# Finding the biaxial strain in the (0001) plane that gives WP (WC type) the required in-plane stress

The question is at which biaxial strain in the (0001) plane the in-plane stress of WP (WC type) reaches 11.1 GPa, within 1.0 GPa. We answer it with PBE calculations in CP2K 2026.2. Only the settings -3, -1.5, +1.5 and +3 % can be used here, so any value in between has to be judged from these runs.

A first calculation at -1.5 % returns -6.3 GPa. The current value is too low, and more stretching needs more tensile stress. This points to +1.5 % as the next setting. The run gives 5.6 GPa. A linear estimate from the last two runs puts the target near +2.9 %. We run at +3 %, the closest available setting, and get 10.6 GPa. That result is close enough to the target, and the search ends.